Progress on screening crystals that contain hafnium by formation energy

Among 13 crystals that contain hafnium, we are looking for a formation energy of −1.9562 eV/atom, within 0.1000 eV/atom, calculating one candidate after another with PBEsol in GPAW.

Each candidate's mean atomic mass is known in advance, and the list is below.

```
candidate     structure  mean atomic mass (u)
Zr2HfN3            C2/c                  67.2
HfTiTa2Si8           P2                  67.7
HfV2        cubic Laves                  93.5
Hf2TiNbSi4         Pmmm                  76.3
Zr2Hf2C3N        I4/mmm                  73.7
Hf8Al3Ge           P422                 131.8
HfTi3O8           P-4m2                  37.5
HfTiGe2O8         I-42m                  41.6
HfSi2GeO8          Pmm2                  36.3
BaHfS3             P4mm                  82.4
CaHfAl5Sb5           Cm                  80.2
BaZrHfPbO6         Pmmm                  71.0
HfTiSn2O6          Amm2                  56.0
```

For crystals that contain hafnium, past results suggest that a higher formation energy usually comes with a higher mean atomic mass. We pick candidates with that in mind. First up is HfTiGe2O8, with a formation energy of −2.3510 eV/atom. To bring the value up to the target, we chose a crystal with a higher mean atomic mass, namely HfTiSn2O6 at 56.0 u. The result is −2.4256 eV/atom. With HfTiSn2O6, the value went the wrong way. So the mean atomic mass is only part of the picture, and we continue. Since we fell short, the next candidate is Zr2HfN3, whose mean atomic mass is higher at 67.2 u. It comes out at −1.9448 eV/atom. With that, we have found the crystal we wanted, and no further candidates need checking.